The task is to identify, among 9 films that contain boron, one with an electron affinity of 0.9 eV within 0.1 eV. Calculations with LDA in SIESTA are carried out for one candidate at a time. Before the present calculations, PBEsol had been used to relax the crystal structures. The band gap of each candidate is known from earlier calculations and is listed below.

| candidate | crystal structure | film | band gap (eV) |
|---|---|---|---|
| AlBN2(010) | Cm | 5.4 Å | 2.2 |
| AlBPN(010) | Cm | 7.7 Å | 0.3 |
| NaBH4(001) | P4_2/nmc | 8.7 Å | 6.0 |
| AlBAsN(11-20) | R3m | 6.5 Å | 1.1 |
| B2SbAs(11-20) | R3m | 8.9 Å | 0.3 |
| InBAs2(11-20) | R3m | 5.7 Å | 0.4 |
| AlB3N4(11-20) | P3m1 | 4.0 Å | 1.6 |
| InB2P3(100) | Imm2 | 3.4 Å | 1.6 |
| GaBP2(11-20) | P3m1 | 3.5 Å | 1.2 |

The choice among the candidates draws on earlier results for films that contain boron, in which those with a larger band gap mostly have a smaller electron affinity.

1. The first candidate is InBAs2(11-20), whose electron affinity comes out as 3.9 eV.
2. As the value is too high, the search moved to a larger band gap, taking NaBH4(001) (6.0 eV). The outcome was 0.9 eV.

As this agrees with the target of 0.9 eV, the crystal in question is the one sought, found after two runs.